Tuning the energy above the undeformed crystal of Hg (P6/mmm) by strain along [0001] under uniaxial stress

Goal: find the strain along [0001] under uniaxial stress at which the energy above the undeformed crystal of Hg (P6/mmm) reaches 1.15 meV/atom, within 0.07 meV/atom. Calculated with r2SCAN in GPAW. We can compute at -1.6, -0.8, +0.8 and +1.6 % and at no other settings.

First run at +0.8 %: 0.43 meV/atom. Too low. Probe at −0.8 % to find the direction. It gives −0.22 meV/atom. Direction was wrong. Other side, +1.6 %, gives 1.11 meV/atom. This meets the target of 1.15 meV/atom. Done after three runs.